Using UPET with PET-OMAD-S, we looked for the share of Zr replaced by Hf at which Zr2Si2SeS (P4mm) attains a mean nearest-neighbour distance of 2.6195 Å, accepting results within 0.0005 Å. Runs are available at 0, 25, 50, 75 and 100 % and at no other settings.

At 100 %, the starting point, the result is 2.6172 Å. Because the first run was already at a limit of the range and came out too low, the remaining choices all fall on one side. 75 % was next in line and produced 2.6197 Å. This is close enough to 2.6195 Å to satisfy the tolerance, and the search stops at this point.